I used PET-OMAD-S in UPET 0.3.1 to find which of 14 crystals of space group P-62m reaches a longitudinal speed of sound of 6.3 km/s. The tolerance was 0.1 km/s, and each run covered one candidate.

Earlier calculations give the volume per atom of each candidate. Here they are:

```
candidate   volume per atom (Å³)
Ti6Ga2B                   14.878
Mg4PBr5                   27.928
YAgSn                     22.673
CaInGe                    23.945
Na2Nb3TeS6                20.362
CsKS2                     34.168
SrAs                      29.895
Mg6Se5S                   19.845
PdWGe                     14.859
Pd5Mo                     14.510
NaMg5                     23.728
Hf3Ga2Cu4                 15.320
Rh5Mo                     13.658
Ta6Si2B                   15.132
```

The choice was guided by earlier results for crystals of space group P-62m. In those, a larger volume per atom mostly came with a lower longitudinal speed of sound.

The first candidate is Hf3Ga2Cu4. Its longitudinal speed of sound comes out as 4.4 km/s.

That is too low. So the next candidate has a smaller volume per atom: Rh5Mo, at 13.658 Å³. It gives 6.2 km/s.

So this is the crystal that meets 6.3 km/s.